At which strain along [001] under uniaxial stress does the density of HfO2 (P4_2/nmc) reach 10.447 g/cm³, within 0.010 g/cm³? Calculations with PET-OMat-S in UPET answer this. We are restricted to the settings -1, 0, +1 and +2 %, since these are the only ones for which calculations can be run.

We begin at 0 % and obtain 10.358 g/cm³. The value so far is too low. Since stretching a crystal usually lowers its density, the next setting lies on the side that corrects this, and it is -1 %. It gives 10.441 g/cm³. The result meets the target of 10.447 g/cm³ within the tolerance, which ends the search after two runs.